We want the mean nearest-neighbour distance of KNbO3 (cubic perovskite) to be 2.182 Å, within 0.001 Å. The question is which biaxial strain in the (001) plane gives this. Calculations with PBE in CP2K answer it. The allowed settings are 0, +0.75, +1.5 and +2.25 %. We cannot run a calculation at any other setting.

At +0.75 %, the first calculation gives 2.187 Å.

The value so far is too high. We know that stretching a crystal usually moves its atoms apart. So the next setting is 0 %, on the side this points to. It gives 2.182 Å. This value is close enough to the target of 2.182 Å. The search stops here.